### Finding a crystal with a target density among crystals that contain antimony

The question is which of 13 crystals that contain antimony has a density of 4.5 g/cm³, within 0.3 g/cm³. The density is calculated for one candidate at a time with PET-OMat-S in UPET.

As a guide, the mean atomic mass of all candidates is listed here.

| candidate | mean atomic mass (u) |
|---|---|
| AlGa3Sb2As2 (Pmm2) | 78.7 |
| Al3GaSb4 (Amm2) | 79.7 |
| NaLi2Sb (Heusler) | 39.7 |
| KCdSb (P6_3mc) | 91.1 |
| CuAu3Pd2Si3Sb (Pm) | 107.3 |
| GaSb2AsP2 (Cm) | 75.0 |
| LaRu3SiSb (P-6m2) | 98.7 |
| Ga3In2Sb5 (R3m) | 104.8 |
| ErSbO4 (I-4m2) | 58.8 |
| NiPdBiSb (P3m1) | 124.0 |
| GeSb2Te2S2 (Cm) | 90.8 |
| In4SbAsP2 (P1) | 89.7 |
| MgSb2O6 (P4_2/mnm) | 40.4 |

In crystals that contain antimony, the mean atomic mass and density have tended to move together in earlier results: a higher mean atomic mass mostly means a higher density. That guides the search. The first candidate is In4SbAsP2, with a density of 5.0 g/cm³. The value is above the target. A crystal with a lower mean atomic mass is needed, so I took Al3GaSb4 (mean atomic mass of 79.7 u), and it gives 4.4 g/cm³. So this is the one, and the search ends after two runs.